This part records a search among 17 indium vacancies for a defect formation energy of 5.77 eV, within 0.30 eV. Each candidate was calculated on its own with PBE in VASP.

Here are the candidates with their outward shift of the neighbours, as found in earlier calculations:

| candidate | crystal structure | defect | mean outward shift of neighbours (Å) |
|---|---|---|---|
| In2CdO4 | spinel | In vacancy, cell of 27 atoms | 0.248 |
| GaIn2BiO6 | R3 | In vacancy (site 1 of 2), cell of 29 atoms | 0.192 |
| GaInAg2S4 | I-4 | In vacancy, cell of 31 atoms | -0.069 |
| Ga2InN3 | P6_3mc | In vacancy, cell of 35 atoms | 0.065 |
| In3SbAsN | P3m1 | In vacancy (next to 1 As and 3 Sb), cell of 23 atoms | -0.480 |
| AlIn3As4 | R3m | In vacancy (site 2 of 3), cell of 31 atoms | -0.288 |
| MgIn2O4 | spinel | In vacancy, cell of 27 atoms | 0.218 |
| InAg6Sn | P4/mmm | In vacancy, cell of 31 atoms | -0.045 |
| AlGaInN3 | P3m1 | In vacancy (site 2 of 2), cell of 35 atoms | 0.066 |
| GaInN2 | P3m1 | In vacancy (site 2 of 3), cell of 35 atoms | 0.122 |
| InAlN2 | Pmc2_1 | In vacancy, cell of 31 atoms | 0.173 |
| AlGaIn2O6 | P-6m2 | In vacancy, cell of 29 atoms | 0.247 |
| CrInH2O4 | Pm | In vacancy, cell of 31 atoms | 0.131 |
| GaInSb2 | R3m | In vacancy, cell of 27 atoms | -0.441 |
| ZnIn2O4 | spinel | In vacancy, cell of 27 atoms | 0.190 |
| GaIn2SbAs2 | P3m1 | In vacancy (next to 4 As), cell of 23 atoms | -0.296 |
| ScTaInC | P-6m2 | In vacancy (next to 6 In and 6 Ta), cell of 31 atoms | -0.014 |

Earlier results show that, among indium vacancies, a larger outward shift of the neighbours mostly goes with a higher defect formation energy. This guided which candidate I tried next.

The first candidate was the In vacancy in ZnIn2O4. Its defect formation energy came out as 7.67 eV.

Too high. I picked the In vacancy in InAg6Sn next, with a smaller outward shift of the neighbours of -0.045 Å, and obtained 0.85 eV.

From a linear estimate through the last two results, the target lies near an outward shift of the neighbours of 0.125 Å. The closest remaining candidate is the In vacancy in GaInN2, at 0.122 Å. It gave 5.90 eV.

With this result within the tolerance, the search is over after three runs, and this is the crystal I was after.